# A search among crystals of space group C2/m that contain sulfur for a given band gap: progress report

The question is which of 8 crystals of space group C2/m that contain sulfur has a band gap of 1.1 eV, within 0.1 eV. We calculate the band gap with HSE06 in the unnamed plane-wave code, one candidate at a time. We did not relax the structures with the same method. They had been relaxed with PBE+D3(BJ) before these calculations.

For each candidate we already know the mean atomic mass, as shown below.

| candidate | mean atomic mass (u) |
|---|---|
| WMoS4 | 68 |
| VSnS4 | 50 |
| Sb2S3 | 68 |
| SnSeS | 77 |
| TiSeS | 53 |
| Sn3Se4S2 | 82 |
| ZrSeS | 67 |
| Zr3Se4S2 | 73 |

Within crystals of space group C2/m that contain sulfur, earlier results link a higher mean atomic mass to a larger band gap in most cases. This relation shapes the choice of candidates.

1. We started with VSnS4, which gives 0.0 eV.
2. This falls short of the target. A candidate with a higher mean atomic mass is needed, and SnSeS, with a mean atomic mass of 77 u, gives 1.4 eV.
3. A linear estimate from the two most recent results gives a mean atomic mass of about 71 u. The nearest remaining crystal is Zr3Se4S2, with 73 u, and it gives 0.9 eV.

After three runs, we stop here without a suitable crystal. To meet the target of 1.1 eV, the mean atomic mass should lie between 73 u and 77 u, as both our results and the search rule indicate. No remaining candidate has mean atomic mass in that interval. The closest we came was Zr3Se4S2, with 0.9 eV.